# Using biaxial strain in the (0001) plane to adjust the strain normal to the plane of BaSrTi2O6 (R3m)

The question is this. At which biaxial strain in the (0001) plane does the strain normal to the plane of BaSrTi2O6 (R3m) reach 1.09 %, within 0.09 %? We answer it with calculations using PBEsol in the unnamed plane-wave code. Runs can only be made at -2, -1, +1 and +2 %.

Our first run is at +2 %. It yields -0.77 %.

Here the result is too low. Since a crystal that is stretched in a plane usually gets thinner across it, we can tell where to look rather than guess. The next run uses -1 %, and it yields 0.48 %.

Drawing a straight line through the last two results, we expect the target near -2.5 %. We run at -2 %, the closest setting available, and obtain 1.03 %.

This meets the target of 1.09 % within the tolerance. The search took three runs.